The density of LuAuGe (P6_3mc) should come to 12.10 g/cm³, within 0.01 g/cm³. I searched for the strain along [0001] under uniaxial stress that does this, using MACE-MPA-0 in MACE. Keep in mind that the settings are limited to -1, -0.5, 0, +0.5 and +1 %.

The starting point was 0 %, which gave 12.16 g/cm³.

The value is too high. From physics, stretching a crystal usually lowers its density. So the next run uses +1 %. The result is 12.10 g/cm³.

This lies within the tolerance of the target. The search took two runs.